The task is to find which of 12 crystals of space group R-3m has a shear modulus of 11.0 GPa, within 2.0 GPa. The shear modulus is calculated for one candidate at a time with PBE in VASP 6.6.1. Earlier calculations provide the volume per atom for the candidates as follows.

| candidate | volume per atom (Å³) |
|---|---|
| Sc3GaN4 | 11.090 |
| ZrMoSi2 | 17.474 |
| Al2AsP | 17.452 |
| NaYS2 | 22.944 |
| Al3GaH12 | 11.906 |
| Bi | 36.833 |
| LaOF | 16.154 |
| PtPb3S8 | 26.265 |
| Pb2SeS | 28.537 |
| CsNaCl2 | 32.387 |
| Zr3PtS8 | 22.751 |
| AlAuO2 | 11.296 |

The choice of candidate follows a trend from earlier results for crystals of space group R-3m: where the volume per atom is larger, the shear modulus is mostly lower. The first run, for Sc3GaN4, yields a shear modulus of 112.7 GPa. The result is too high, so the next candidate has a larger volume per atom: Bi, with 36.833 Å³. It gives 10.8 GPa. The value meets the target 11.0 GPa within the tolerance, so this crystal is the result of the search.